Minimum direct gap as a selection criterion for films with (010) faces

Among 11 films with (010) faces, the one with a minimum direct gap of 0.80 eV, within 0.06 eV, is sought. The minimum direct gap is calculated with PBEsol in VASP 6.6.1 for one candidate at a time.

For each candidate, the mean nearest-neighbour distance obtained in earlier calculations is shown below.

```
candidate           crystal structure    film  mean nearest-neighbour distance (Å)
AlInB2Sb4(010)                     Cm   8.1 Å                                 2.38
Ga4InAs2P3(010)                    Cm   4.0 Å                                 2.34
Si2GeSnC2(010)                     Cm   3.4 Å                                 1.93
GeSnSb2Te3Se2(010)                 Cm   5.9 Å                                 2.69
ZrTiO4(010)                    P2_1/m   5.8 Å                                 1.86
AlGa2In2P5(010)                    Cm   5.9 Å                                 2.37
TaVO5(010)                     P2_1/m   7.4 Å                                 1.77
Li2ScBiS4(010)                   C2/m   5.7 Å                                 2.47
GaInAsP(010)                       Pm  10.2 Å                                 2.42
HfO2(010)                    P2_12_12   5.1 Å                                 1.96
GaIn2As2P(010)                     Cm   8.3 Å                                 2.44
```

In earlier results for films with (010) faces, the minimum direct gap is mostly smaller when the mean nearest-neighbour distance is larger. The selection of candidates is based on this. As the first candidate, Ga4InAs2P3(010) is calculated, and its minimum direct gap comes out as 1.79 eV. A larger mean nearest-neighbour distance is sought in the next candidate because the last result lies above the target. This leads to GeSnSb2Te3Se2(010), with 2.69 Å, which gives 0.81 eV. This is within the tolerance around the target of 0.80 eV, so this crystal is the one sought. The search is ended after two runs.